Which of 13 films with (11-20) faces has a surface energy of 0.635 J/m², within 0.080 J/m²? The surface energy is calculated for one candidate at a time, with PET-OMat-S in UPET.

For each candidate, the mean nearest-neighbour distance is already known from earlier calculations. The values are:

```
candidate        crystal structure   film  mean nearest-neighbour distance (Å)
SiGe2Pb(11-20)                 R3m  6.3 Å                                 2.49
In3AsPN(11-20)                P3m1  8.0 Å                                 2.37
PdIr(11-20)                   R-3m  6.8 Å                                 2.63
Al2AsP(11-20)                 P3m1  9.9 Å                                 2.38
GaInSbP(11-20)                 R3m  8.5 Å                                 2.49
HfNbN2(11-20)                P-6m2  4.6 Å                                 2.07
In2CS(11-20)                   R3m  3.8 Å                                 2.23
MgNiO2(11-20)                 R-3m  6.0 Å                                 2.01
CdHgSeS(11-20)                 R3m  4.3 Å                                 2.53
WMoN2(11-20)              P6_3/mmc  4.2 Å                                 2.09
VGaGe2(11-20)                 P3m1  8.2 Å                                 2.53
BaTiSe3(11-20)                P3m1  9.0 Å                                 2.60
Sn5Te4Se(11-20)               R-3m  4.4 Å                                 2.92
```

The search relies on earlier results for films with (11-20) faces. In these, the surface energy is mostly lower where the mean nearest-neighbour distance is larger.

1. Candidate 1 is HfNbN2(11-20). The calculated surface energy is 2.100 J/m².
2. The value is too high, so the search moves to a larger mean nearest-neighbour distance. CdHgSeS(11-20) has 2.53 Å, and its result is 0.166 J/m².
3. A straight line through the last two results puts the target at a mean nearest-neighbour distance of about 2.42 Å. Al2AsP(11-20) comes nearest among those left, at 2.38 Å. It gives 0.694 J/m².

This crystal fits. The search is complete after three runs.